Target: a uniaxial stress of -0.331 GPa for Ca3Pb (Cu3Au type), within 0.070 GPa. The strain along [001] under uniaxial stress is varied in PET-OMAD-S runs with UPET. Settings are limited to -1.6, -0.8, +0.8 and +1.6 %.

First run at +0.8 %: 0.360 GPa.
Because more stretching needs more tensile stress, a value that is too high points to -1.6 % as the next setting. It gives -0.730 GPa.
A straight line through the last two runs reaches the target at about -0.72 %. The nearest available setting, -0.8 %, gives -0.366 GPa.
With this result inside the tolerance, the search is complete.